The search concerns W3MoSe4S4 (Pm) and asks which share of Se replaced by Te brings its lattice parameter a to 5.68 Å, within 0.01 Å. The answer is obtained from rev-vdW-DF2 calculations in VASP 6.6.1. Calculations are available only at 0, 25, 50, 75 and 100 %.

A first calculation at 75 % yields 5.72 Å. This is above the target. As a single run does not show which direction to take, a second run is made at 100 %. It gives 5.79 Å. The last two results, joined by a straight line, point to about 61 %. The nearest available setting is used, at 50 %, and gives 5.68 Å. This satisfies the tolerance. The search therefore ends, having required three runs in total.